This search looked for a crystal among 13 crystals of space group P2/m whose maximum zone-centre phonon frequency without LO shift was 241.5 cm⁻¹ to within 20.0 cm⁻¹. Each candidate was calculated separately with PET-MAD-S 1.6 in UPET 0.3.1.

For each candidate, mean nearest-neighbour distance was available from earlier calculations and is shown here.

<table>
<tr><th>candidate</th><th>mean nearest-neighbour distance (Å)</th></tr>
<tr><td>Ti4Si3Ge</td><td>2.604</td></tr>
<tr><td>NbVMo2O8</td><td>1.962</td></tr>
<tr><td>Hf4Si3Ge</td><td>2.702</td></tr>
<tr><td>TiTaMo2</td><td>2.726</td></tr>
<tr><td>Zr4Si3Ge</td><td>2.737</td></tr>
<tr><td>Sc5GaN6</td><td>2.203</td></tr>
<tr><td>TaRe2Mo</td><td>2.713</td></tr>
<tr><td>LuYF6</td><td>2.217</td></tr>
<tr><td>La4N3F3</td><td>2.450</td></tr>
<tr><td>RuOsAs4</td><td>2.459</td></tr>
<tr><td>AlW7</td><td>2.715</td></tr>
<tr><td>BaCaGa2Bi2</td><td>2.871</td></tr>
<tr><td>Ti3WO8</td><td>1.936</td></tr>
</table>

Earlier results for crystals of space group P2/m showed that those with a larger mean nearest-neighbour distance mostly had a lower maximum zone-centre phonon frequency without LO shift. This guided the choice of candidates.

The search began with LuYF6, whose maximum zone-centre phonon frequency without LO shift came out as 465.7 cm⁻¹. The result was above the target, so the next candidate had a larger mean nearest-neighbour distance. This was Hf4Si3Ge (2.702 Å), which gave 360.1 cm⁻¹. Since the last result exceeded the target, BaCaGa2Bi2 was tried next, as its mean nearest-neighbour distance of 2.871 Å was larger. It gave 236.4 cm⁻¹. This crystal met the tolerance, and the search ended with it. In total, three runs were made.